Calculations with revPBE+D3(BJ) in VASP 6.6.1 are used to identify which of 12 crystals that contain selenium has a mean nearest-neighbour distance of 2.81 Å, to within 0.03 Å. They are done one candidate at a time.

The table below lists the candidates together with their mean atomic mass, which is already known.

| candidate | mean atomic mass (u) |
|---|---|
| In2TeSe (R3m) | 109 |
| Ga2TeSe (R3m) | 87 |
| ZnCdTeSe (R3m) | 96 |
| Bi2TeSe (P3m1) | 156 |
| Sb8Te10SeS (P-1) | 118 |
| NaAlSeS (R3m) | 40 |
| SeS2 (C2) | 48 |
| Zn2SeS (P-4m2) | 60 |
| AlAgSeS (R3m) | 61 |
| Sb2TeSe2 (R-3m) | 106 |
| Zn2SeS (Cm) | 60 |
| Se2S (C2) | 63 |

Among crystals that contain selenium, a higher mean atomic mass has mostly been found together with a larger mean nearest-neighbour distance in earlier results. The search makes use of this.

The first candidate is Zn2SeS (Cm), and its mean nearest-neighbour distance comes out as 2.35 Å. The result falls short of the target. The next candidate therefore has a higher mean atomic mass: In2TeSe (109 u), which gives 2.75 Å. The last two results indicate, by a linear estimate, a mean atomic mass of roughly 116 u. Among those left, Sb8Te10SeS with 118 u is nearest, and its result is 2.97 Å. In total, three runs were carried out. Their results, like the rule used to choose candidates, indicate that the wanted crystal should have a mean atomic mass between 109 u and 118 u. Since no untried candidate lies within these bounds, the search stops at this point. The nearest value obtained was 2.75 Å, for In2TeSe.